## Searching crystals of space group Cmc2_1 for a target maximum zone-centre phonon frequency without LO shift

The task is to find, among 15 crystals of space group Cmc2_1, a crystal with a maximum zone-centre phonon frequency without LO shift of 244 cm⁻¹, to within 30 cm⁻¹. Each candidate is calculated separately with PBEsol in VASP. The following table gives the bulk modulus of the candidates, taken from earlier calculations.

| candidate | bulk modulus (GPa) |
|---|---|
| Li2SiO3 | 79.36 |
| Ge2N2O | 79.91 |
| CdHg2SeS2 | 56.92 |
| Cs2Se3 | 12.34 |
| Si2As2O | 31.98 |
| RbKS3 | 17.58 |
| Li2SnO3 | 60.34 |
| Si2N2O | 125.58 |
| HfSi2C3 | 198.39 |
| Li2S3 | 28.54 |
| Li2PbO3 | 57.39 |
| Al3PN2 | 151.47 |
| Cs2S3 | 13.10 |
| Mg2CdSeS2 | 55.77 |
| B3P2N | 204.05 |

For crystals of space group Cmc2_1, earlier results link a higher bulk modulus to a higher maximum zone-centre phonon frequency without LO shift in most cases. The choice of candidates follows this rule.

1. We start with Si2N2O and obtain a maximum zone-centre phonon frequency without LO shift of 1059 cm⁻¹.
2. This is too high, so the next candidate has a lower bulk modulus: Cs2S3, with 13.10 GPa. It gives 460 cm⁻¹.
3. The value is too high. Cs2Se3, with a lower bulk modulus of 12.34 GPa, comes next and gives 242 cm⁻¹.

This crystal is the one that was looked for, and the search ends.